Calculations with rev-vdW-DF2 (VASP) were used to establish which biaxial strain in the (0001) plane brings the in-plane stress of NbW3SeS7 (P3m1) to 1.76 GPa, with a tolerance of 0.40 GPa. At -1.5, -0.75, +0.75 and +1.5 %, and at no other setting, runs could be performed.

The search begins at −1.5 %, where the result is −4.33 GPa. The value obtained so far is too low. Since more stretching needs more tensile stress, the next run uses −0.75 %, which gives −2.13 GPa.

From a straight line through the two most recent results, the target should be met at roughly +0.58 %. At +0.75 %, the nearest available setting, the result is 1.92 GPa. This lies within the tolerance, so the search ends here.